### A target entropy at 298 K among crystals that contain titanium

The question is which of 11 crystals that contain titanium has an entropy at 298 K of 16.8 J/(K·mol of atoms), to within 0.7 J/(K·mol of atoms). Candidates are calculated one after the other with PBEsol in VASP.

Earlier calculations give the mean nearest-neighbour distance of each candidate. The values are listed below.

```
candidate    structure  mean nearest-neighbour distance (Å)
PbTiO3            P4mm                                1.999
Zr3TiC4          Pm-3m                                2.297
TiRe         CsCl type                                2.669
TiPd3       Cu3Au type                                2.734
ZrTiC2          P4/mmm                                2.246
Ti2NbCN2          I4mm                                2.101
LuTiH4          P4/mmm                                1.966
Ti4BeRu3         Im-3m                                2.620
TiSi2C3          I-4m2                                1.915
ZrTiNi2Sn2       P-4m2                                2.579
LuTiN2          P4/mmm                                2.223
```

For crystals that contain titanium, those with a larger mean nearest-neighbour distance have mostly shown a higher entropy at 298 K in earlier results. The choice of the next candidate follows this pattern.

First, LuTiN2 is examined. Its entropy at 298 K is 20.5 J/(K·mol of atoms). The target lies below this value. The next crystal should have a smaller mean nearest-neighbour distance, and Ti2NbCN2, at 2.101 Å, is chosen. Its result is 16.4 J/(K·mol of atoms). This is the crystal that was looked for. No further candidate needs to be examined.